Which of the crystals of space group C2/m has the wanted effective electron mass

The target was an effective electron mass of 0.392 mₑ, within 0.010 mₑ. The candidates were 9 crystals of space group C2/m. I calculated one at a time, with PBE+U in SIESTA 5.4.2.

Earlier calculations give the band gap for each candidate:

```
candidate   band gap (eV)
YAl2Cu3O6            1.94
ScInCu2O4            1.17
Ca2ZrTiO6            3.00
La2YCu3O6            2.92
ScAlCu2O4            2.10
La2AlCu3O6           2.42
Nb2O5                2.06
LaAl2Cu3O6           1.94
TaSbO5               1.12
```

Among crystals of space group C2/m, a larger band gap mostly goes with a larger effective electron mass. That guides the choice here.

I started with ScAlCu2O4, which gave 0.574 mₑ. The value was too high, so the next candidate needed a smaller band gap. ScInCu2O4 has 1.17 eV. Its result was 0.481 mₑ. The result was above the target. So I went to a smaller band gap and chose TaSbO5 (1.12 eV). That gave 0.396 mₑ. That matches 0.392 mₑ within the tolerance. This is the one. It took three runs.